**Searching crystals of space group I-4 for a target effective hole mass**

Which of 12 crystals of space group I-4 has an effective hole mass of 0.26 mₑ, within 0.02 mₑ? The effective hole mass is calculated with r2SCAN in the unnamed code, one candidate at a time. For each candidate, the band gap is already known from previous calculations:

| candidate | band gap (eV) |
|---|---|
| LiIn2AgS4 | 1.746 |
| AlGaHgSe4 | 1.790 |
| K2GaInS4 | 2.736 |
| SrCdSn2P4 | 0.634 |
| Zn4BeSe5 | 2.351 |
| ZnCuAgGeS4 | 0.727 |
| BeAu2SnS4 | 0.336 |
| ZnSiPbSe4 | 1.298 |
| Al4GaP5 | 1.923 |
| MgCuAgSiSe4 | 1.142 |
| YScV2O8 | 2.860 |
| MgZnSiGeP4 | 1.583 |

For crystals of space group I-4, previous results suggest a simple guide: where the band gap is larger, the effective hole mass is mostly larger as well. The candidates are picked with this in mind.

The search starts with ZnSiPbSe4, which gives 0.76 mₑ. Since the result lies above the target, we turn to a crystal with a smaller band gap. This is BeAu2SnS4, at 0.336 eV, and it gives 0.25 mₑ. The search ends with this crystal, after two runs.